Task: find which of 10 crystals with the antifluorite structure has an elastic constant C44 of 30 GPa, within 2 GPa. Elastic constant C44 calculated one candidate at a time with SevenNet-l3i5 in SevenNet.

Earlier calculations give the following volume per atom for the candidates.

```
candidate,volume per atom (Å³)
Mg2Si,21.4
Ca2Si,30.7
Ga2Au,20.0
Cu2S,14.3
Ba2Si,43.9
Sr2Si,37.9
Ni2Si,12.5
Co2Si,12.1
Al2Au,18.6
Pt2Si,15.8
```

Among crystals with the antifluorite structure, those with a larger volume per atom have mostly had a lower elastic constant C44 in earlier results, so the search uses volume per atom as a guide.

Began with Co2Si, which gives 70 GPa.

Too high, so the search moves to a larger volume per atom. Ca2Si, with 30.7 Å³, gives 15 GPa.

This is too low, so the next candidate has a smaller volume per atom: Mg2Si, with 21.4 Å³. It gives 25 GPa.

A line through the last two points gives volume per atom near 16.8 Å³. Pt2Si, at 15.8 Å³, is nearest. Result 29 GPa.

This is the crystal sought. Search closed.